# Setting the mean nearest-neighbour distance of WMoSe4 (Pmma) through the biaxial strain in the (100) plane

The goal is a mean nearest-neighbour distance of 2.5348 Å for WMoSe4 (Pmma), within 0.0009 Å. We look for the biaxial strain in the (100) plane that gives it. The runs use PBE+D3(BJ) in GPAW 26.7.0. There are runs at 0, +1, +2 and +3 %. Those are the only settings we can use.

First try: 0 %. That gives 2.5288 Å.

Right now we are too low. From physics, stretching a crystal usually moves its atoms apart. So the next run should use +1 %. That run gives 2.5349 Å.

That is close enough to the target. The search took two runs.